For InNi2Sb (Heusler), the change in volume per atom should come to −1.495 %, within 0.200 %. Calculations with PBE in SIESTA 5.4.2 determine the pressure needed. Calculations are available only at the following settings: 2, 4, 6 and 8 GPa.

At 4 GPa, the result is −3.096 %.

The value is below the target, but the direction is not yet known, so we try 2 GPa. This gives −1.560 %. Here the result meets the tolerance, and the search ends.